# A wanted elastic constant C11 and where to find it among crystals with the rock-salt structure

Using MACE-MPA-0 in MACE, we calculate the elastic constant C11 of 12 crystals with the rock-salt structure one at a time until we find one that reaches 252.98 GPa within 10.00 GPa. Earlier calculations provide the volume per atom for each of the candidates, and we collect these values in the table that follows.

| candidate | volume per atom (Å³) |
|---|---|
| AlAs | 18.35 |
| CsH | 31.96 |
| NiH | 6.47 |
| YN | 14.85 |
| BAs | 12.69 |
| SnN | 14.76 |
| InAs | 23.39 |
| GeSe | 22.69 |
| AlN | 8.28 |
| GaAs | 18.95 |
| SnSe | 27.62 |
| TaC | 11.16 |

Our choice is guided by earlier results for crystals with the rock-salt structure, in which a larger volume per atom mostly went along with a lower elastic constant C11.

The search opens with BAs, whose calculated elastic constant C11 is 283.24 GPa. As the last result is too high, we pick SnN, whose volume per atom of 14.76 Å³ is larger, and find 253.19 GPa. With 253.19 GPa, SnN meets the target of 252.98 GPa, after two runs in all.